Finding the pressure that gives Al2Ga6Te3Se3S2 (Pm) a chosen lattice parameter a

At which pressure does the lattice parameter a of Al2Ga6Te3Se3S2 (Pm) reach 6.52 Å, within 0.01 Å? We answer this with r2SCAN+D3(BJ) calculations in VASP. The calculations cover only the settings 0, 1.5, 3, 4.5 and 6 GPa.

The first run, at 0 GPa, gives 6.63 Å.
The value so far is too high. Since pressure usually shortens the lattice parameters, the next run moves to 1.5 GPa, which gives 6.57 Å.
From a linear estimate through the last two points, the target lies at about 2.8 GPa. At 3 GPa, the closest available setting, the calculation gives 6.52 Å.
The result is close enough to the target of 6.52 Å, so no further run is needed.